Crystals of space group P-3m1: a search by volume per atom

I look among 12 crystals of space group P-3m1 for one with a volume per atom of 15.797 Å³, within 0.700 Å³. Each candidate is calculated separately with HSE06 in VASP.

The mean atomic mass is known for all candidates. The table below shows it.

| candidate | mean atomic mass (u) |
|---|---|
| Li2HfN2 | 44.08 |
| SrMg2Sb2 | 75.95 |
| MgBe2As2 | 38.43 |
| Al3Pt2 | 94.22 |
| LuYN2 | 72.97 |
| LaAl2BiO6 | 49.78 |
| SrMg2As2 | 57.21 |
| Ca2MgO3 | 25.41 |
| Sn2PbSe3 | 113.59 |
| Li6I3N | 43.63 |
| MgZn2O3 | 33.84 |
| YBiO3 | 69.18 |

Among crystals of space group P-3m1, earlier results show that a higher mean atomic mass mostly comes with a larger volume per atom. So I use the mean atomic mass to decide which candidate to try.

Starting with SrMg2Sb2, I find 30.278 Å³.

This is too high, so I take a crystal with a lower mean atomic mass next: Ca2MgO3, whose mean atomic mass is 25.41 u. It gives 12.330 Å³.

I draw a straight line through the last two points and read off a mean atomic mass of about 35.17 u. Among those left, MgZn2O3 (33.84 u) is nearest, and I get 9.645 Å³.

This does not follow the rule of thumb: the result for MgZn2O3 is further from the target. So mean atomic mass is not everything, and the search goes on. I need a higher value, so I go to a crystal with a higher mean atomic mass. For SrMg2As2, with 57.21 u, I get 24.965 Å³.

By a straight line through the two latest results, the target should lie at a mean atomic mass near 43.22 u. The remaining crystal closest to this is Li6I3N (43.63 u). Its result is 19.683 Å³.

From a linear estimate through the last two results, I expect the target near a mean atomic mass of 33.64 u. The closest remaining candidate is MgBe2As2, at 38.43 u. It yields 15.767 Å³.

This is the crystal I was after, which ends the search.